# Adjusting the share of Zr replaced by Hf to set the mean nearest-neighbour distance of Zr2SiC (Pmc2_1)

Calculations at the r2SCAN level in the unnamed plane-wave code were used to locate the share of Zr replaced by Hf at which Zr2SiC (Pmc2_1) attains a mean nearest-neighbour distance of 2.355 Å, to within 0.001 Å. Runs can be carried out only at 0, 25, 50, 75 and 100 %, with no intermediate settings.

We began at 75 %, which yields 2.352 Å.

This is too low, and since a single run does not show which direction to take, a second run was made at 25 %, giving 2.360 Å.

The linear estimate based on the last two runs is about 56 %, and the closest setting that can be used, 50 %, gives 2.355 Å.

This agrees with the target of 2.355 Å within the tolerance, and the search therefore ends here.